We have 14 crystals of space group Fm-3m that contain oxygen and want one whose Young's modulus is 189.8 GPa, plus or minus 4.0 GPa. One candidate at a time, we calculate it with SevenNet-0 in SevenNet 0.13.0.

Each candidate's formation energy is already known from earlier calculations, and the table shows them.

| candidate | formation energy (eV/atom) |
|---|---|
| Ba2TaSnO6 | -2.598 |
| Ca2TaAlO6 | -3.061 |
| TiTaPb2O6 | -2.243 |
| Sr2HfTiO6 | -3.288 |
| TaAlPb2O6 | -2.238 |
| SrNbRu2O6 | -1.123 |
| Ba2RuSnO6 | -1.956 |
| Ba2CeRuO6 | -2.526 |
| HfTiPb2O6 | -2.451 |
| BaCaZr2O6 | -3.176 |
| Ba2TaRuO6 | -2.482 |
| BaSrZr2O6 | -3.243 |
| Ba2TiRuO6 | -2.463 |
| SrTi2PbO6 | -2.754 |

Earlier results for crystals of space group Fm-3m that contain oxygen show that those with a higher formation energy mostly have a lower Young's modulus. That gives us a way to choose the next candidate. First we calculate Sr2HfTiO6. The result is 238.2 GPa. We're over the target, so the next candidate should have a higher formation energy. SrTi2PbO6 has -2.754 eV/atom, and it comes out at 232.1 GPa. Too high. We go to a higher formation energy and take TiTaPb2O6, whose formation energy is -2.243 eV/atom. That gives 191.8 GPa. This is close enough to the target of 189.8 GPa, so the search can stop with this crystal.